Using PBEsol in the unnamed code, we look for a crystal with a maximum zone-centre phonon frequency without LO shift of 138 cm⁻¹, within 20 cm⁻¹, among 9 crystals of four elements. The candidates are calculated one by one. Earlier calculations give the volume per atom of each candidate, listed in the table below.

```
candidate           volume per atom (Å³)
Cs2BiSbTe4 (C2/m)                  38.87
Hf2Nb2CN3 (P4mm)                   11.13
Be4HgSe4S (Imm2)                   18.30
HgPb2SeS2 (P-3m1)                  24.58
Sc2Al3BN6 (Cm)                     11.24
Ti3VCN3 (P4mm)                      9.21
Li2ZnSiS4 (Pmn2_1)                 18.98
Zn4Te2SeS (P3m1)                   24.27
HfZnCu2Se4 (I-42m)                 22.35
```

For crystals of four elements, a larger volume per atom mostly goes with a lower maximum zone-centre phonon frequency without LO shift, according to earlier results. This helps us decide which candidate to try.

The first candidate is Be4HgSe4S, and its maximum zone-centre phonon frequency without LO shift comes out as 588 cm⁻¹.

Since we are above the target, we move to a larger volume per atom and try Cs2BiSbTe4, with a volume per atom of 38.87 Å³. This gives 142 cm⁻¹.

That meets the target of 138 cm⁻¹ within the tolerance, so this is the crystal we wanted.